**Identification of a crystal with a specified density among crystals that contain carbon**

Among 10 crystals that contain carbon, a crystal with a density of 3.6 g/cm³ (tolerance 0.3 g/cm³) was sought. Each candidate was calculated in turn with PET-MAD-S 1.6 in UPET.

The mean atomic mass was known for each candidate in advance:

```
candidate    structure  mean atomic mass (u)
W4MoAs4C          P3m1                   114
Cs4PdPtC4        P-3m1                    88
Y2CF              R-3m                    52
ZrTi2VC4          Pmmm                    36
ZrHf6TiC2N6         Pm                    82
Zr5Al2C3          R-3m                    55
HfNbCN            P3m1                    74
Ti2CO2           I-4m2                    28
TiSi4SnC4         P3m1                    33
CO2              Fd-3m                    15
```

The choice was guided by earlier results for crystals that contain carbon, among which a higher mean atomic mass mostly went with a higher density.

Run one was done for TiSi4SnC4 and gave 4.1 g/cm³. The value was above the target. Ti2CO2 followed, with a lower mean atomic mass of 28 u, and yielded 3.7 g/cm³. This crystal matched the requirement, and the search ended after two runs.